## Picking from crystals with the spinel structure a crystal with the right maximum zone-centre phonon frequency without LO shift

To find a crystal with a maximum zone-centre phonon frequency without LO shift of 437 cm⁻¹ (within 10 cm⁻¹) among 8 crystals with the spinel structure, I ran SevenNet-0+D3(BJ) calculations in SevenNet 0.13.0, one candidate after another. The candidates' volumes per atom, from calculations done earlier, are set out in this table:

| candidate | volume per atom (Å³) |
|---|---|
| MgAl2S4 | 18.427 |
| Zn2PbO4 | 12.571 |
| Al2CdS4 | 19.315 |
| Al2HgS4 | 19.429 |
| HfZn2O4 | 11.800 |
| ZnAl2S4 | 17.700 |
| ZnGa2O4 | 10.605 |
| Sc2CdO4 | 13.144 |

Earlier results for crystals with the spinel structure show that those with a larger volume per atom mostly have a lower maximum zone-centre phonon frequency without LO shift, and I used that to guide the choice.

1. The first candidate was Al2HgS4, with a maximum zone-centre phonon frequency without LO shift of 416 cm⁻¹.
2. That is too low, so the next candidate had a smaller volume per atom: Al2CdS4, at 19.315 Å³. It gave 418 cm⁻¹.
3. The value falls short, which calls for a smaller volume per atom. MgAl2S4, with 18.427 Å³, gave 435 cm⁻¹.

This crystal fits the target, so no further candidates needed checking.